The goal is to find the biaxial strain in the (100) plane at which the volume per atom of MgSiAs2 (I-42d) comes to 22.812 Å³, give or take 0.060 Å³. The tool for this is LDA, run in SIESTA 5.4.2. Runs were possible at a fixed set of values, namely -4.5, -3, -1.5 and 0 %.

The first run, at 0 %, gives 23.192 Å³. So far the value is too high. Physics tells us that stretching a crystal usually gives it more volume. That points the search toward −1.5 %. The run there gives 22.836 Å³. The value falls within the tolerance. With two runs, the search is complete.